Sought is a crystal among 13 crystals of three elements whose Debye temperature is 375.91 K (within 10.00 K). Candidates are calculated one after the other with PBEsol, using GPAW. The mean atomic mass is already known for each candidate and is listed below.

```
candidate         structure  mean atomic mass (u)
BaHfS3     cubic perovskite                 82.40
Rb4HgP2                R-3m                 86.34
ZnCuP          half-Heusler                 53.30
ZnSn3Te4              Pm-3m                116.49
Pb2SeS               Pmn2_1                131.36
NaCuS                P4/nmm                 39.53
AlNO4                  P2_1                 17.50
AlCu2Ru               P-3m1                 63.79
TiAg4S4               I-42m                 67.51
PdPt2Te6                R-3                140.24
TiSi3C4                P3m1                 22.52
LiIrS2                P-3m1                 65.82
CoNiSn2              P4/mmm                 88.76
```

Previous calculations on crystals of three elements mostly show a lower Debye temperature for those with a higher mean atomic mass. The search was guided accordingly. The first candidate is TiAg4S4, for which 181.69 K is obtained. Too low a value is found, so the search moves to a lower mean atomic mass. For TiSi3C4, with 22.52 u, 793.34 K is obtained. The linear estimate from the last two results is a mean atomic mass of about 53.22 u. The remaining candidate nearest to that is ZnCuP, at 53.30 u, and it gave 332.33 K. Fitting a straight line to the last two results gives a mean atomic mass of about 50.39 u. So NaCuS is next, at 39.53 u. Its result is 348.48 K. Search outcome: no match. According to the guiding rule and the values computed so far, the wanted crystal should have a mean atomic mass in the range 22.52 u to 39.53 u. No candidate left untested falls within this range. The closest value, 348.48 K, was given by NaCuS.